Which of 12 films that contain copper has a maximum atomic spin moment of 1.581 μB, within 0.100 μB? We calculated the maximum atomic spin moment for one candidate at a time with PBEsol in SIESTA 5.4.2. Previous calculations provide the density of states near the Fermi level for every candidate, listed below.

| candidate | crystal structure | film | DOS within 0.2 eV of the Fermi level (states/eV per atom) |
|---|---|---|---|
| Ni2CuPd(001) | – | 9 Å, Cu at the surface | 1.5 |
| MnAl2Cu(110) | P4/mmm | 7.9 Å | 0.6 |
| FeNiCuO3(001) | – | 13 Å, Cu at the surface | 0.6 |
| CoCu(11-20) | WC type | 6.1 Å | 1.1 |
| CoCuRu(001) | – | 11 Å, Ru at the surface | 1.0 |
| CoCu2(311) | fluorite | 6.6 Å | 0.9 |
| CoCu2Ru(11-20) | P3m1 | 6.4 Å | 0.9 |
| AlCoCu(110) | half-Heusler | 9.7 Å | 0.9 |
| ZrTiCu(001) | – | 11 Å, Ti at the surface | 1.0 |
| Co2Ni2Cu(001) | Immm | 12.4 Å | 1.1 |
| CoCu3(11-20) | R-3m | 7.5 Å | 0.7 |
| CrCuSe2(11-20) | R3m | 5.5 Å | 0.4 |

The choice is guided by earlier results for films that contain copper: in these, a higher density of states near the Fermi level usually comes with a smaller maximum atomic spin moment.

For CoCu3(11-20), the first candidate, the maximum atomic spin moment is 1.819 μB. Above the target, hence a higher density of states near the Fermi level: CoCu2(311), with 0.9 states/eV per atom, gives 1.641 μB. This is the crystal sought, so the search ends here.